For AlB3N4 (Imm2), the question is which pressure gives a density of 2.510 g/cm³, within 0.006 g/cm³. Calculations with PBE+D3(BJ), run in Quantum ESPRESSO 7.5, are used to answer it. Calculations are available only at the following settings: 0, 0.5, 1 and 1.5 GPa.

The search starts at 1.5 GPa, and the value there is 2.530 g/cm³. Because pressure raises the density, a result that is too high tells us which side to search on. The next run uses 1 GPa and gives 2.498 g/cm³. The search ends without a match. Settings 1 GPa and 1.5 GPa sit next to each other and their results enclose 2.510 g/cm³, yet both fall outside the tolerance. The best available choice is 1 GPa, giving 2.498 g/cm³, and a straight line between the two results would reach the target near 1.19 GPa.